Selection of a crystal with a given formation energy from crystals that contain iodine

Which of 14 crystals that contain iodine has a formation energy of -1.48 eV/atom, within 0.06 eV/atom? The formation energy is calculated with PBE in SIESTA, one candidate at a time. Earlier calculations have given the volume per atom for every candidate. These values are collected below.

```json
[
  {"candidate": "Cs4HfSnI12 (R-3m)", "volume per atom (Å³)": 46.75},
  {"candidate": "Na3CuI4 (R-3m)", "volume per atom (Å³)": 31.00},
  {"candidate": "Cs4ZrSnI12 (R-3m)", "volume per atom (Å³)": 46.83},
  {"candidate": "KI (CsCl type)", "volume per atom (Å³)": 41.11},
  {"candidate": "Hf2Si2PI (P4mm)", "volume per atom (Å³)": 20.11},
  {"candidate": "La2Ni2I (P-6m2)", "volume per atom (Å³)": 26.38},
  {"candidate": "RbIO4 (F-43m)", "volume per atom (Å³)": 25.38},
  {"candidate": "CuAg3I4 (R-3m)", "volume per atom (Å³)": 27.34},
  {"candidate": "NiPtAsI (P3m1)", "volume per atom (Å³)": 19.92},
  {"candidate": "CuPtAsI (P3m1)", "volume per atom (Å³)": 21.62},
  {"candidate": "BaCaPI (Pmm2)", "volume per atom (Å³)": 44.93},
  {"candidate": "NiAgAsI (R3m)", "volume per atom (Å³)": 22.29},
  {"candidate": "Ti4P2IBr (P-6m2)", "volume per atom (Å³)": 18.29},
  {"candidate": "K2AlAuI6 (P4/mmm)", "volume per atom (Å³)": 39.65}
]
```

Among crystals that contain iodine, those with a larger volume per atom have mostly been found to have a lower formation energy. The choice is guided accordingly. The first candidate is RbIO4, and its formation energy comes out as -0.36 eV/atom. As the value lies above the target, BaCaPI is selected, having a larger volume per atom of 44.93 Å³. It gives -1.26 eV/atom. Too high a value calls for a larger volume per atom, and Cs4ZrSnI12, with 46.83 Å³, is calculated next, yielding -1.44 eV/atom. This crystal is accordingly taken as the one that was looked for, and no further crystals are examined.